# Search for the pressure that gives Zr3Fe4Sb2 (P-62m) a target density

The question is at which pressure the density of Zr3Fe4Sb2 (P-62m) reaches 8.66 g/cm³, within 0.02 g/cm³. Calculations with PBEsol in VASP answer it. Runs are possible only at the following settings: 0, 1.5, 3, 4.5 and 6 GPa.

A first run at 0 GPa gives 8.36 g/cm³. The current value is too low. It is known that pressure raises the density. The next setting is chosen on that basis. The run uses 1.5 GPa. It gives 8.44 g/cm³.

A linear estimate from the last two runs gives about 5.6 GPa. The closest setting available is 6 GPa. The run there gives 8.66 g/cm³. The tolerance is met. The search concludes with three runs in total.